This entry records the search for the strain along [001] under uniaxial stress at which the mean nearest-neighbour distance of Li2CrCoO4 (C2/m) reaches 1.9865 Å, within 0.0005 Å. Each run is a PET-OMat-S calculation performed in UPET. Calculations are available only at the following settings: 0, +0.5, +1 and +1.5 %.

The search begins at 0 %, where the result is 1.9819 Å. So far the result is too low. It is known that stretching a crystal usually moves its atoms apart. The search therefore moves to +0.5 %, which yields 1.9853 Å. The change went the right way but fell short of the target. The setting is therefore moved further, to +1.5 %, where the result is 1.9906 Å. With the target enclosed by the runs at +0.5 % and +1.5 %, the following calculation is made at the intermediate setting +1 %, giving 1.9880 Å. No available setting meets the tolerance. The target of 1.9865 Å lies between the results for the neighbouring settings +0.5 % and +1 %, but neither is close enough. The closer of the two is +0.5 %, with 1.9853 Å. Linear interpolation between the two results reaches the target at about +0.72 %.